## Determination of the strain along [0001] under uniaxial stress at which BaInAuAs2 (P3m1) attains a specified mean nearest-neighbour distance

The strain along [0001] under uniaxial stress at which the mean nearest-neighbour distance of BaInAuAs2 (P3m1) reaches 2.7674 Å, within 0.0007 Å, is sought. It is determined by calculations with PBEsol in GPAW 26.7.0. No settings other than -3, -1.5, 0, +1.5 and +3 % are available for runs.

The search is begun at 0 %, where 2.7707 Å is found. So far the value is too high. It is known that stretching a crystal usually moves its atoms apart, and the search is therefore moved to −3 %, where 2.7647 Å results. On a straight line through the last two results the target lies near −1.7 %. This is approximated by −1.5 %, which gives 2.7671 Å. With this result inside the tolerance, the search is complete after three runs.